# Screening of films with (11-20) faces for a target surface energy

This section searches 14 films with (11-20) faces for one with a surface energy of 0.53 J/m² to within 0.10 J/m², calculating the surface energy of each candidate in turn with PET-OMAD-S in UPET 0.3.1.

Table: mean nearest-neighbour distance of the candidates, from earlier calculations.

\begin{tabular}{lrrr}
\hline
candidate & crystal structure & film & mean nearest-neighbour distance (Å) \\
\hline
HfMoN2(11-20) & P-6m2 & 4.5 Å & 2.034 \\
Ga2In2AsP3(11-20) & R3m & 6.1 Å & 2.406 \\
SnPbSeS(11-20) & R3m & 8.4 Å & 2.697 \\
Ti2CN(11-20) & R-3m & 6.1 Å & 1.981 \\
VSiC2(11-20) & R3m & 4.6 Å & 1.834 \\
Cd2SeS(11-20) & P3m1 & 4.2 Å & 2.481 \\
WMoN2(11-20) & P3m1 & 4.4 Å & 1.964 \\
ScInN2(11-20) & R-3m & 8.2 Å & 2.166 \\
Pb3TeSeS(11-20) & P3m1 & 10.9 Å & 2.828 \\
TiNbC2(11-20) & R-3m & 9.3 Å & 2.105 \\
MgCdTe2(11-20) & R3m & 11.4 Å & 2.759 \\
In3SbPN(11-20) & P3m1 & 4.0 Å & 2.334 \\
GaAlP2(11-20) & P3m1 & 5.8 Å & 2.328 \\
AlGa2Sb2As(11-20) & P3m1 & 6.4 Å & 2.547 \\
\hline
\end{tabular}

Among films with (11-20) faces, a larger mean nearest-neighbour distance mostly goes with a lower surface energy, according to earlier results. The choice of the next candidate follows this trend.

TiNbC2(11-20) is taken first. Result: 3.67 J/m². The result is too high. MgCdTe2(11-20), with a larger mean nearest-neighbour distance of 2.759 Å, follows and gives 0.30 J/m². Linear estimate from the last two points: target at a mean nearest-neighbour distance of about 2.714 Å. Closest remaining candidate: SnPbSeS(11-20), at 2.697 Å. Result: 0.29 J/m². The result for SnPbSeS(11-20) moved away from the target, against the rule of thumb. The mean nearest-neighbour distance is therefore not all that counts. The search continues. Since the result falls short of the target, the search turns to AlGa2Sb2As(11-20), whose mean nearest-neighbour distance is smaller, at 2.547 Å. Its result is 0.56 J/m². This crystal satisfies the tolerance for the target value 0.53 J/m², which ends the search after four runs.